**Target strain normal to the plane for MnFePt6 (P4/mmm): a search over biaxial strain in the (100) plane**

The aim of this search is to find the biaxial strain in the (100) plane at which the strain normal to the plane of MnFePt6 (P4/mmm) reaches -0.900 %, within 0.200 %. Each setting is checked by a calculation with PBEsol in VASP 6.6.1. The available settings are -1.6, -0.8, +0.8 and +1.6 %, and runs at any other setting are not possible.

A first calculation at +1.6 % yields -1.844 %. It is known that a crystal that is stretched in a plane usually gets thinner across it. With the value so far too low, the workflow continues on the side this indicates and calculates -0.8 %, which yields 0.906 %.

A straight line through the last two runs reaches the target at about +0.78 %. The nearest available setting is +0.8 %, which gives -0.904 %. After three runs, the setting +0.8 % gives -0.904 %, close enough to -0.900 % to end the search.